We are given 12 crystals of three elements and need one with a band gap of 2.89 eV, to within 0.10 eV. Candidates are calculated one by one using MS2 in VASP 6.6.1. These values were computed on structures relaxed beforehand with PBE.

The mean atomic mass of each candidate is already known and listed below.

```
candidate  structure  mean atomic mass (u)
ZrNb2N3       I4/mmm                  53.2
Hg3SeS2        P-3m1                 124.1
LiAsO2          R-3m                  28.5
LiAg3Cl4        C2/m                  59.0
InBP2            R3m                  46.9
MgIr3N         Pm-3m                 123.0
GaIn3O6           R3                  51.0
Mg5ZnO6         P2/m                  23.6
MgIrAs2          R3m                  91.6
Pb3SeS2        P-3m1                 127.4
SiGeO4        Pmn2_1                  27.5
TiCo4W         F-43m                  77.9
```

Here we rely on earlier results for crystals of three elements, in which a higher mean atomic mass mostly goes together with a smaller band gap. To start, we take MgIrAs2, which gives 0.00 eV. As the value falls short of the target, the next candidate should have a lower mean atomic mass. This is Mg5ZnO6, at 23.6 u, which gives 3.63 eV. Drawing a straight line through the last two points suggests a mean atomic mass of roughly 37.5 u. We take LiAsO2, with 28.5 u, and obtain 1.05 eV. Too low, then. Next is SiGeO4, whose mean atomic mass of 27.5 u is lower, and it yields 2.94 eV. With this crystal the search ends after four runs.